**Which of the crystals of space group Cmmm has the wanted density**

Which of 13 crystals of space group Cmmm has a density of 10.077 g/cm³, within 0.200 g/cm³? The density is calculated for one candidate at a time, with PBE in the unnamed code.

The table lists the known mean atomic mass of each candidate:

```
candidate  mean atomic mass (u)
ZrZnN                        57
I                           127
ZnSe3                        76
WSi2C3                       46
Tl                          204
RbGe4                        75
CaYB2                        38
CaF                          30
Ga2As5                       73
ZnBe4Te                      38
BP                           21
Pd3F7                        45
CeHf3O8                      67
```

A rule from earlier results applies to crystals of space group Cmmm. Those with a higher mean atomic mass mostly have a higher density. So the mean atomic mass guides the choice. The first candidate is CeHf3O8. Its density comes out at 8.172 g/cm³. This falls short. A higher mean atomic mass should help, so I is tried. Its mean atomic mass is 127 u, its result 4.409 g/cm³. I did not follow the trend. Its result lies further from the target. Clearly mean atomic mass is only part of the picture. The search goes on. Since the value is too low, the search moves to a higher mean atomic mass and takes Tl (204 u), which yields 10.000 g/cm³. This is within the tolerance. It is the crystal we were looking for.